### Share of Sr replaced by Ag needed for a target lattice parameter a of Sr (fcc)

Task: set the share of Sr replaced by Ag so that the lattice parameter a of Sr (fcc) is 5.918 Å, within 0.090 Å. Method: PBEsol. Program: VASP. The available settings are 0, 25, 75 and 100 %. No other setting can be run.

The search starts at 25 %. The result is 5.340 Å. The value is too low. One run does not show the direction. A second run at 100 % gives 4.051 Å. The last step went the wrong way. The next run is at 0 %, on the other side. It gives 5.918 Å. The target 5.918 Å is met within the tolerance. The search ends here.